In this exercise we ask at which strain along [110] under uniaxial stress the volume per atom of KTaO3 (cubic perovskite) reaches 12.748 Å³, within 0.006 Å³. We answer it with PBEsol calculations in VASP. Keep in mind that results can be obtained for 0, +0.5, +1 and +1.5 % only, so those are the settings we can check.

At +0.5 %, the first calculation gives 12.735 Å³. So far the result is too low. Here it helps that stretching a crystal usually gives it more volume. Following that, we move to +1 %, which gives 12.765 Å³. Settings +0.5 % and +1 % sit next to each other and bracket the target of 12.748 Å³, but both results fall outside the tolerance. So there is no setting to report, only the closest one, +0.5 %, which gives 12.735 Å³. Interpolating linearly between the two gives an estimate of about +0.72 %.